Among 10 crystals that contain oxygen, a crystal with a mean nearest-neighbour distance of 2.2516 Å ± 0.0100 Å is sought. Candidates are calculated one by one with SevenNet-0 in SevenNet 0.13.0.

For all candidates the mean atomic mass is available in advance, as listed below.

```
candidate               mean atomic mass (u)
Nb2CO (Imm2)                           53.46
ZrFe2PbO6 (R32)                        50.61
ScGaCu2O4 (P312)                       38.22
LaSc2BiO6 (P4/mmm)                     53.38
Ba4ZrHfSn2O12 (I4/mmm)                 62.42
ZrNbPb2O6 (Fm-3m)                      69.45
NaSn2HO5 (Cm)                          37.93
MgSnO2 (Pm)                            43.75
Ag2PbO2 (C2/c)                         90.99
Na5ReO6 (C2/m)                         33.10
```

In earlier results for crystals that contain oxygen, mean atomic mass and mean nearest-neighbour distance mostly rise together, with a higher mean atomic mass corresponding to a larger mean nearest-neighbour distance. Candidates are chosen accordingly.

The first candidate is LaSc2BiO6. Its mean nearest-neighbour distance comes out as 2.2009 Å.

Too low. Moving to a higher mean atomic mass, Ba4ZrHfSn2O12 (62.42 u) is calculated next and gives 2.2651 Å.

Too high. Moving to a lower mean atomic mass, Nb2CO (53.46 u) is calculated next and gives 2.2449 Å.

This crystal satisfies the tolerance for the target value 2.2516 Å, which ends the search after three runs.